Screening of crystals that contain phosphorus for a set band gap

PBE+D3 calculations in Quantum ESPRESSO are run one candidate at a time to find which of 11 crystals that contain phosphorus has a band gap of 0.4 eV, within 0.1 eV. Before these calculations, all structures were relaxed with PBE.

Known values of mean atomic mass for all candidates are as follows.

```
candidate,structure,mean atomic mass (u)
Ca3Ag3SbP2,P-6,69.73
Al4AsP3,Cm,34.47
AlB2P3,P3m1,23.59
AlGaBiP,Pmm2,84.16
BaIn2SbP,P6_3mc,103.94
In5Sb4P,R3m,109.21
GaInP2,P-4m2,61.62
CaIn2SbP,P6_3mc,84.49
Ga2PN,P3m1,46.11
ZnAgP2HO7,P-1,29.02
In2PCl,Pmn2_1,74.02
```

The choice is guided by earlier results for crystals that contain phosphorus: those with a higher mean atomic mass mostly have a smaller band gap.

The search begins with In5Sb4P, which gives 0.0 eV. Too low. Next comes BaIn2SbP, whose mean atomic mass is lower at 103.94 u, and it gives 0.4 eV. The search is complete, since this crystal's result is within the tolerance.